## Identifying a crystal with a given effective electron mass among crystals of space group Fm-3m that contain antimony

Among 10 crystals of space group Fm-3m that contain antimony, we look for an effective electron mass of 0.147 mₑ, allowing a tolerance of 0.010 mₑ. The effective electron mass is computed with PBE in VASP, one candidate at a time. The band gap of each candidate is known from earlier calculations and is listed in the following table.

```
candidate,band gap (eV)
Cs3Sb,0.61
SbF3,3.44
Ba2TaSbO6,1.85
Ca6BiSbN2,0.40
Cs2AgSbI6,0.42
K2NbSbO6,2.00
Na3Sb,0.40
Cs2AgSbCl6,1.38
ScPb2SbO6,2.66
Cs2AgSbBr6,0.88
```

Earlier results for crystals of space group Fm-3m that contain antimony show that those with a larger band gap mostly have a larger effective electron mass. This tendency guides the choice among the candidates.

1. The search begins with Cs2AgSbI6. Its effective electron mass is 0.194 mₑ.
2. Since the result is too high, the next candidate should have a smaller band gap. We choose Ca6BiSbN2, with 0.40 eV, and obtain 0.154 mₑ.

This crystal matches the target of 0.147 mₑ within the tolerance and is the one that was looked for.